Target Young's modulus in crystals of the WC type: a candidate search

A Young's modulus of 525 GPa, with a tolerance of 20 GPa, is to be found among 15 crystals of the WC type. Each candidate is calculated separately with PET-OMat-S in UPET.

The following table lists the previously calculated formation energy of each candidate.

```
candidate  formation energy (eV/atom)
CuIr                            0.112
FePd                            0.001
WSi                            -0.059
VN                             -1.233
NbN                            -1.146
WC                             -0.177
ZrHf                            0.003
NiPd                            0.084
TaN                            -1.195
NbP                            -0.990
CoAg                            0.441
TaCu                            0.248
CoRh                            0.042
TaP                            -0.919
TaAs                           -0.514
```

Since earlier results for crystals of the WC type show that a lower Young's modulus is mostly found together with a higher formation energy, the candidates were chosen accordingly. TaCu was calculated first and gives 84 GPa. This is too low, so a crystal with a lower formation energy is taken next: NbN, with a formation energy of -1.146 eV/atom. It gives 516 GPa. The result lies within tolerance, so this is the crystal being searched for.